Among 17 crystals that contain zirconium, one with an effective electron mass of 0.243 mₑ to within 0.050 mₑ was sought. Candidates were calculated one at a time with PBE in CP2K. From earlier calculations, the minimum direct gap is already known for every candidate. These values are collected below.

```
candidate,structure,minimum direct gap (eV)
Mg4ZrHfO8,C2/m,4.2
Ca3Zr2HfO9,Cmmm,3.7
ZrGe2O6,C222,4.1
ZrCoAs,half-Heusler,1.9
Zr3HfS8,P1,1.0
Zr3HfO8,P2,4.3
ZrSnO3,cubic perovskite,1.7
Zr2TiSnO8,I-42m,1.9
Sr3Zr2HfO9,P4/mmm,3.7
ZrHfGe2O8,Pmmm,0.8
ZrGeO3,Amm2,3.0
SrCaZr2O6,P4/mmm,3.6
Zr2SnPbO6,Pmm2,1.9
Y2ZrCdO6,P2_1/c,2.0
ZrSnPb2O6,R3m,2.9
Sr2ZrHfO6,C2/m,3.8
Zr2Si3O10,Imm2,5.2
```

For crystals that contain zirconium, earlier results indicate that the effective electron mass is mostly larger where the minimum direct gap is larger. This relation was used to choose candidates.

The first candidate is Zr2TiSnO8, with a calculated effective electron mass of 0.682 mₑ. As the value is above the target, ZrHfGe2O8 is chosen next for its smaller minimum direct gap of 0.8 eV, and it gives 0.248 mₑ. The search thus ends with this crystal, which meets the target within the tolerance.